Target: a minimum direct gap of 1.2 eV within 0.1 eV, among 14 crystals that contain barium. Each candidate is calculated in turn with optB88-vdW in CP2K. Structures had been relaxed with PBEsol before these calculations. The candidates, with their known mean atomic mass:

| candidate | structure | mean atomic mass (u) |
|---|---|---|
| BaCu2Se2 | I4/mmm | 84 |
| BaHfS3 | P4mm | 82 |
| BaHfS3 | I4/mcm | 82 |
| Ba2ZnMoO6 | Fm-3m | 53 |
| Ba2ZnWO6 | Fm-3m | 62 |
| Ba2ZrTiO6 | P4/mmm | 51 |
| BaMg2As2 | P-3m1 | 67 |
| BaTi2PbO6 | I4mm | 54 |
| Ba2TaBiO6 | C2/m | 76 |
| BaCd2As2 | P-3m1 | 102 |
| Ba2ZrTiO6 | Fm-3m | 51 |
| BaCaF4 | R-3m | 42 |
| Ba2HfTiO6 | P4/mmm | 60 |
| Ba3ZrTi2O9 | P4mm | 50 |

For crystals that contain barium, earlier results link a higher mean atomic mass mostly to a smaller minimum direct gap. The search uses this to choose candidates.

First candidate: Ba2ZnMoO6, giving 2.5 eV.

Too high. Next is BaMg2As2, whose mean atomic mass is higher at 67 u, giving 1.5 eV.

A straight line through the last two results puts the target at a mean atomic mass of about 71 u. Of those left, Ba2TaBiO6 comes nearest (76 u) and gives 2.6 eV.

The result for Ba2TaBiO6 goes the wrong way, showing that mean atomic mass is not all that counts. The search continues. To bring the value down, BaCu2Se2 with a higher mean atomic mass (84 u) is calculated next: 0.3 eV.

This is too low, so a crystal with a lower mean atomic mass comes next: BaHfS3 (P4mm), with 82 u. It gives 1.2 eV.

With the result inside the tolerance of the target, this crystal is the one sought. The search took five runs.